Calculations with PBEsol in the unnamed code are carried out at several values of the pressure until the volume per atom of TiFe2BiO6 (R3) lies within 0.020 Å³ of 11.039 Å³. The settings open to calculation are restricted to 0, 1.5, 3 and 6 GPa.

Starting at 0 GPa, one obtains 11.463 Å³. Given that pressure lowers the volume per atom, a value that is too high points towards 3 GPa. The run at that setting gives 11.248 Å³. From the last two runs, a linear estimate puts the target at about 5.9 GPa. At 6 GPa, the nearest setting to this, the result is 11.047 Å³. This falls within the tolerance of the target, so the search ends.